We look among 12 crystals that contain sulfur for an elastic constant C12 of 47.5 GPa, within 1.0 GPa. The elastic constant C12 is computed for a single candidate at a time, using PBE+D3(BJ) in the unnamed plane-wave code.

For each candidate, the volume per atom comes from earlier calculations. They are listed here.

```
candidate   structure  volume per atom (Å³)
CrMoS4          P-6m2                 16.47
Al2SeS2         P-3m1                 21.99
ReWSeS3          P3m1                 17.98
SiGeS4          P-4m2                 21.27
NbS2        CdI2 type                 18.30
ZrSnSe2S2        P3m1                 23.78
Sn2Se3S          P3m1                 24.80
GaS              R-3m                 21.59
ZrNb2SnS8        P3m1                 20.22
Ga4Se3S          P3m1                 23.79
TiSn3Se4S4       P3m1                 23.03
MoSeS           P-3m1                 18.50
```

Earlier results for crystals that contain sulfur show a pattern. Those with a larger volume per atom mostly have a lower elastic constant C12. This guides the choice of the next candidate.

The search begins with TiSn3Se4S4. The calculation gives 30.8 GPa. To bring the value up, we need a smaller volume per atom. ZrNb2SnS8 has 20.22 Å³ and gives 32.5 GPa. The result is below the target. We turn to a crystal with a smaller volume per atom: ReWSeS3, at 17.98 Å³. Its result is 57.2 GPa. A linear estimate points to a volume per atom near 18.86 Å³. The nearest remaining candidate is MoSeS, with 18.50 Å³. Its result is 47.0 GPa. So the search has found its crystal. It took four runs.